Calculations with PBE, run in VASP 6.6.1, were set up to find the biaxial strain in the (100) plane at which the effective hole mass of ScPb2SbO6 (Imm2) reached 0.71 mₑ, give or take 0.01 mₑ. Only a fixed set of settings was available for the simulations: -2.4, -1.6, -0.8 and 0 %.

The search began at 0 %, which gave 0.75 mₑ.

An extreme setting opened the search and produced a value above the target. The next step therefore went the only way left, to -0.8 %, where the result was 0.71 mₑ.

That settled it. The result lay within the tolerance, and two runs had been enough.